At what strain along [100] under uniaxial stress is the volume per atom of Re2W2Se7S (Pm) equal to 20.203 Å³, within 0.020 Å³? We answer with r2SCAN+D3(BJ) runs in the unnamed code. Only the settings 0, +1.2, +2.4 and +3.6 % can be used for runs.

Run 1, at +2.4 %, gives 20.337 Å³.
With the value too high and given that stretching a crystal usually gives it more volume, the search moves to +1.2 %. Result: 20.203 Å³.
The result meets the target 20.203 Å³ within the tolerance, so no further run is needed.